Among 10 films with (11-20) faces, I searched for one with an ionisation energy of 5.32 eV, to within 0.07 eV, calculating candidates one by one with PBEsol+D3(BJ) in GPAW. The geometries come from an earlier relaxation with PBEsol. Below is the band gap of each candidate, taken from earlier calculations.

```
candidate         crystal structure                    film  band gap (eV)
Li2BrCl(11-20)                    –  8 Å, Cl at the surface           5.30
Li2BrF(11-20)                     –   8 Å, F at the surface           4.88
Ga2AsN(11-20)                  P3m1                   5.4 Å           0.56
Ga4Sb2AsN(11-20)                  –   8 Å, N at the surface           0.32
TlAgSe2(11-20)                  R3m                   6.5 Å           0.22
AlAs(11-20)                wurtzite                  10.0 Å           1.53
MgSiAs2(11-20)                 P3m1                  10.1 Å           0.42
AlGaSbAs(11-20)                 R3m                  12.6 Å           0.65
AgBiPI(11-20)                   R3m                   4.1 Å           0.70
ZnSiN2(11-20)                  P3m1                   6.1 Å           1.34
```

Earlier results for films with (11-20) faces show that those with a larger band gap mostly have a higher ionisation energy. I use this to guide the choice. I start with AgBiPI(11-20), which gives 4.48 eV. To bring the value up I go to a larger band gap: AlAs(11-20) at 1.53 eV gives 5.36 eV. So this is the one, found after two runs.